## Target density of Sb4Te5Se (R-3m): determination of the biaxial strain in the (001) plane

Calculations with PBE+D3(BJ) in VASP determine the biaxial strain in the (001) plane at which the density of Sb4Te5Se (R-3m) comes to 6.64 g/cm³, within 0.01 g/cm³. Runs can be performed at -2.25, -1.5, -0.75 and 0 % and at no other setting.

At 0 %, the first result is 6.55 g/cm³. The current value is too low. It is known that stretching a crystal usually lowers its density, so the search moves to -1.5 % and obtains 6.64 g/cm³. This meets the target within the tolerance, and no further runs are needed.